**Finding a crystal with a set Young's modulus among crystals that contain lead**

The target is a Young's modulus of 84.8 GPa, within 3.0 GPa. The candidates are 11 crystals that contain lead. Each run uses PET-OMat-S in UPET on one candidate. Earlier calculations give the mean nearest-neighbour distance for every candidate. They are listed below.

<table>
<tr><th>candidate</th><th>structure</th><th>mean nearest-neighbour distance (Å)</th></tr>
<tr><td>BaMnPb2</td><td>I4/mmm</td><td>3.1463</td></tr>
<tr><td>Na2Au2GePb</td><td>Cm</td><td>2.8066</td></tr>
<tr><td>GePb6C5</td><td>Cm</td><td>2.3585</td></tr>
<tr><td>Si4Ge5Pb</td><td>R3m</td><td>2.4551</td></tr>
<tr><td>Cr2PbAs2H2O10</td><td>C2/m</td><td>1.6316</td></tr>
<tr><td>Mg10ZnPb</td><td>P-62m</td><td>3.1112</td></tr>
<tr><td>V6GaPb</td><td>Pm-3</td><td>2.4045</td></tr>
<tr><td>SiGe2Pb</td><td>P-4m2</td><td>2.5450</td></tr>
<tr><td>MgPb2Se2S</td><td>P3m1</td><td>2.8899</td></tr>
<tr><td>SnPbO3</td><td>cubic perovskite</td><td>2.2346</td></tr>
<tr><td>Cu2PbS2</td><td>I4/mmm</td><td>2.5522</td></tr>
</table>

The choice of candidates is guided by earlier results. For crystals that contain lead, those with a larger mean nearest-neighbour distance mostly have a lower Young's modulus.

1. The first candidate is BaMnPb2. Its Young's modulus comes out as 27.1 GPa.
2. The value is below the target. The next candidate should have a smaller mean nearest-neighbour distance. SiGe2Pb has 2.5450 Å, and it gives 62.6 GPa.
3. A linear estimate from the last two results gives a mean nearest-neighbour distance of about 2.1690 Å. The closest remaining candidate is SnPbO3, with 2.2346 Å. Its result is 200.6 GPa.
4. The last two results define a straight line. It reaches the target at a mean nearest-neighbour distance of about 2.4951 Å. Si4Ge5Pb is nearest among those left, at 2.4551 Å, and it gives 83.1 GPa.

The tolerance is met. The search ends after four runs.